Searching crystals of space group Imm2 for a crystal with a chosen volume per atom

Calculations with LDA in SIESTA 5.4.2, one candidate at a time, are used to find which of 9 crystals of space group Imm2 has a volume per atom of 25.69 Å³, allowing 0.50 Å³.

The table below lists the mean atomic mass of each candidate, which is already known.

| candidate | mean atomic mass (u) |
|---|---|
| ZrSi4Ge2C3 | 38.49 |
| AlGaInP3 | 50.74 |
| WMo3Te8 | 124.37 |
| AlGaInSb3 | 96.13 |
| AlGaInAs3 | 72.72 |
| Ga4AsPN2 | 51.60 |
| Ga4InSb3P2 | 82.09 |
| Si4GeSnC4 | 35.17 |
| Cd4HgSe5 | 104.51 |

Among crystals of space group Imm2, the mean atomic mass and the volume per atom tend to rise together in earlier results, so a higher mean atomic mass points to a larger volume per atom. This helps decide where to look.

For Cd4HgSe5, the first crystal tried, the result is 27.04 Å³.

The value lies above the target. A lower mean atomic mass is needed, and AlGaInSb3, with 96.13 u, gives 30.23 Å³.

The result for AlGaInSb3 does not follow the rule of thumb and ends up further from the target. Clearly the mean atomic mass is not everything, and the search proceeds. Since the value is above the target, the search moves to a crystal with a lower mean atomic mass, namely AlGaInAs3 (72.72 u), which gives 24.21 Å³.

Following a straight line through the last two points leads to a mean atomic mass of about 78.48 u. The best match left is Ga4InSb3P2, with 82.09 u, and the calculation returns 25.65 Å³.

That is within the tolerance, so this crystal is the one the search was looking for, found after four runs.